In this part I wanted to find out which of 15 crystals that contain lithium has a density of 1.05 g/cm³, within 0.20 g/cm³. I calculated the density for one candidate at a time with PBE in VASP.

I started from the known mean atomic mass of the candidates, listed below.

| candidate | mean atomic mass (u) |
|---|---|
| Li3Hg (Fm-3m) | 55 |
| Li4TmGe (F-43m) | 45 |
| LiGeBr3 (cubic perovskite) | 64 |
| LiGe4N3 (P-43m) | 42 |
| Li3Ti (Cu3Au type) | 17 |
| Li3Tm (Cu3Au type) | 47 |
| LiCl (CsCl type) | 21 |
| LiBeAl (P3m1) | 14 |
| Li3ZrN2 (P-6m2) | 23 |
| LiBe (P2_1/m) | 8 |
| LiAl2B2 (P3m1) | 17 |
| LiH (WC type) | 4 |
| Li2ZrP2 (I4/mmm) | 33 |
| Li3S2 (P4/mmm) | 17 |
| Li2ClF (R-3m) | 17 |

Among crystals that contain lithium, a higher mean atomic mass mostly goes with a higher density, according to earlier results. This helped me decide which candidate to try.

The search started with LiGe4N3, whose density turned out to be 5.59 g/cm³. Since the result was above the target, I moved to a lower mean atomic mass and tried LiH (4 u), which gave 0.80 g/cm³. A linear estimate from the last two results pointed to a mean atomic mass of about 6 u. I picked LiBe, with 8 u, as the closest remaining crystal and obtained 1.08 g/cm³. This crystal matches the target of 1.05 g/cm³ within the tolerance, which ended my search.